The aim is to find the biaxial strain in the (001) plane at which FeNiPt2 (Cmmm) has a mean nearest-neighbour distance of 2.6518 Å, to within 0.0010 Å. Calculations were performed with CHGNet 0.3.0 using the chgnet package. Calculations are available only at the following settings: -1, 0, +1 and +2 %.

The run at 0 %, the first of the series, gives 2.6432 Å. As stretching a crystal usually moves its atoms apart, and the value obtained so far was too low, the search continued with +2 %. The result was 2.6626 Å.

A straight line through the last two runs reaches the target at about +0.9 %. The nearest available setting is +1 %, which gives 2.6518 Å. This value lies within the tolerance of the target, and the search stops after three runs.